To find the biaxial strain in the (001) plane at which VH2 (fluorite) had a mean nearest-neighbour distance of 1.8157 Å, within 0.0005 Å, a series of PET-OMat-S calculations was run in UPET 0.3.1. Runs were possible at -1.5, -1, -0.5 and 0 % and at no intermediate or further settings.

At 0 %, the first run gave 1.8245 Å. Because stretching a crystal usually moves its atoms apart, and the value obtained so far was too high, the appropriate next setting was -1 %. It gave 1.8184 Å. A straight line through the last two runs reached the target at about -1.44 %. The nearest available setting was -1.5 %, which gave 1.8155 Å. The result lay within the tolerance of the target, so the search for 1.8157 Å was complete after three runs.